**Setting the in-plane stress of Sr2Mn2O5 (Pbam) through the biaxial strain in the (010) plane**

At what biaxial strain in the (010) plane does Sr2Mn2O5 (Pbam) reach an in-plane stress of -1.602 GPa, to within 0.300 GPa? I run PBEsol calculations in GPAW 26.7.0 to answer that. Keep in mind that the setup allows -1.5, -0.75, +0.75 and +1.5 % and nothing else.

The first result, at -1.5 %, is -3.772 GPa. At this point the result is too low, and more stretching needs more tensile stress. That points to +0.75 %, and the run there gives 1.644 GPa. The linear estimate from the last two runs puts the target at about -0.60 %. At -0.75 %, the closest setting I can use, the value is -1.787 GPa. That is within the tolerance, and the search stops here.